Calculations with PBEsol in GPAW are used to find the pressure that brings the density of VMoN2 (P4/mmm) to 7.958 g/cm³ within 0.020 g/cm³. Only the following settings can be evaluated: 0, 5, 10, 15 and 20 GPa.

The starting point is 0 GPa. The result there is 7.840 g/cm³. With the result too low, the next setting is chosen on the side indicated by physics: pressure raises the density. The run at 5 GPa returns 7.950 g/cm³. This meets the target: at 5 GPa, the value is 7.950 g/cm³. In total, two runs were required.